This section searches 14 crystals that contain indium for one with a minimum direct gap of 1.97 eV, within 0.10 eV, calculating one candidate at a time with G0W0@PBE in VASP. Structural relaxation preceded the calculations and was done with PBEsol.

Known values of mean atomic mass for all candidates:

| candidate | structure | mean atomic mass (u) |
|---|---|---|
| ScAlInN3 | I4mm | 38.1 |
| Al4In2As5P | Cm | 61.9 |
| Cs2InAgF6 | Fm-3m | 60.2 |
| AlIn3AsP3 | P3m1 | 67.4 |
| Al2In2SeS3 | Pm | 57.3 |
| AlGaIn2Te6 | P1 | 109.2 |
| InF3 | R-3c | 43.0 |
| Al2GaInN4 | P-42m | 36.8 |
| BaIn2P2 | P6_3/mmc | 85.8 |
| Ga2InBN4 | Cm | 40.1 |
| YGa2InN4 | P-42m | 49.9 |
| GaInN2 | C2/m | 53.1 |
| Al3Ga2InN6 | Cm | 34.9 |
| ScAlInN3 | P3m1 | 38.1 |

In earlier results for crystals that contain indium, those with a higher mean atomic mass were mostly the ones with a smaller minimum direct gap. This is used to pick the next candidate. The first candidate is AlIn3AsP3, with a minimum direct gap of 1.23 eV. With the value below the target, Cs2InAgF6 is tried next for its lower mean atomic mass of 60.2 u. The result is 4.72 eV. A straight line through the last two results puts the target at a mean atomic mass of about 65.9 u. Of the candidates left, Al4In2As5P comes nearest (61.9 u), and it gives 2.02 eV. This is the crystal that was looked for, and the search ends here.